**Finding the share of I replaced by Cl at which Bi2I5Br (single layer) reaches a target lattice parameter b**

Which share of I replaced by Cl gives Bi2I5Br (single layer) a lattice parameter b of 12.753 Å? We accept results within 0.080 Å. The calculations use VASP with PBEsol. We can only run the calculation at 0, 40, 60, 80 and 100 %. No other settings are available.

The first run, at 60 %, gives 12.482 Å. This lies below the target. A second run at 100 % shows the direction. It gives 12.295 Å. By a straight line through the last two runs, the target lies near 2 %. The nearest setting is 0 %. It yields 12.922 Å. We draw a straight line through the last two results. It meets the target near 27 %. We run at 40 %, the closest setting, and get 12.501 Å. So none of the available settings works. The results for the neighbours 0 % and 40 % enclose 12.753 Å, yet both lie outside the tolerance. The nearer one is 0 %, with 12.922 Å. A straight line through both results reaches 12.753 Å near 16 %.